### Finding the pressure that gives Al2Ni2CuRu (P-4m2) the lattice parameter c we want

We want the pressure at which the lattice parameter c of Al2Ni2CuRu (P-4m2) reaches 5.1185 Å, within 0.0050 Å, and we find it with PBEsol calculations in VASP 6.6.1. The runs are limited to 0, 5, 10 and 20 GPa, and nothing in between.

The first run, at 0 GPa, gives 5.2109 Å. Right now we are too high. Here the physics helps: pressure usually shortens the lattice parameters. That points us to 5 GPa, which gives 5.1814 Å.

A straight line through our last two results says about 15.7 GPa. We pick 20 GPa, the setting nearest to it, and get 5.1191 Å. That is within the tolerance, so we stop here after three runs.